Candidates for a given band gap among crystals of space group Cm that contain phosphorus

The question addressed is which of 14 crystals of space group Cm that contain phosphorus has a band gap of 0.761 eV, within 0.100 eV. The band gap is calculated one candidate at a time with PBEsol in CP2K. The formation energy of each candidate, as known from earlier calculations, is listed in the following table.

| candidate | formation energy (eV/atom) |
|---|---|
| AlGaInP3 | −0.370 |
| Al4Sb2AsP | −0.259 |
| Nb3AsP2 | −0.959 |
| AlGa5As3P3 | −0.369 |
| Al8In2Sb2As3P5 | −0.350 |
| KPTeH2O3 | −1.428 |
| Bi2Sb2P3Br3 | −0.021 |
| Al4Ga4PN7 | −0.859 |
| Nb2AsP3 | −0.741 |
| Al8In2As5P5 | −0.433 |
| RbPTeH2O3 | −1.427 |
| Al8In2Sb4AsP5 | −0.276 |
| In3SbAsP | −0.131 |
| CsPTeH2O3 | −1.428 |

In choosing candidates, use is made of earlier results for crystals of space group Cm that contain phosphorus, in which a smaller band gap was mostly found where the formation energy was higher.

1. A first calculation was made for RbPTeH2O3, giving 2.663 eV.
2. The last result lies above the target, which points to a crystal with a higher formation energy. Al8In2As5P5, at −0.433 eV/atom, produces 1.084 eV.
3. The linear estimate based on the last two results is a formation energy of about −0.230 eV/atom. Since Al4Sb2AsP, with −0.259 eV/atom, comes nearest among the remaining candidates, it was chosen, and 0.787 eV was found.

With this result, the crystal sought is identified, and the search is stopped.